At which biaxial strain in the (001) plane does the in-plane stress of TaNbP2 (Imm2) reach 2.7 GPa, within 0.6 GPa? PBE calculations in GPAW are used to find out. Runs are restricted to -1.6, -0.8, +0.8 and +1.6 %, with no intermediate settings possible.

The search begins at -0.8 %, with a result of -3.0 GPa. Because more stretching needs more tensile stress, a value that is too low points to +0.8 % as the next setting. That run gives 3.1 GPa. With the result this close to 2.7 GPa, within the tolerance, no further runs are needed. The search took two runs.